The search concerned 10 crystals of space group P3m1. A volume per atom of 26.225 Å³, with a tolerance of 0.600 Å³, was to be found, and the candidates were calculated one at a time at the PBEsol level with GPAW 26.7.0.

The table below gives the previously known mean atomic mass of each candidate.

\begin{tabular}{lr}
\hline
candidate & mean atomic mass (u) \\
\hline
Ga2InSbAs2 & 88 \\
BeGeBi2 & 125 \\
GaSb2AsP2 & 75 \\
Zn3Be3Se5S & 54 \\
Al2WMoN4 & 49 \\
Zn2Cd2SeS3 & 66 \\
MnHgTeSe & 116 \\
Nb3Al3C4 & 41 \\
MgZn3O4 & 36 \\
W2Si3C5 & 51 \\
\hline
\end{tabular}

Earlier results for crystals of space group P3m1 show that those with a higher mean atomic mass mostly have a larger volume per atom. This is used to guide the choice of candidates.

For MnHgTeSe, calculated first, the result was 29.119 Å³. Since the last result was too high, a candidate with a lower mean atomic mass was taken. For Ga2InSbAs2 (88 u), 26.566 Å³ was obtained. The search was concluded with Ga2InSbAs2, whose value of 26.566 Å³ meets the target of 26.225 Å³. Altogether, two runs were needed.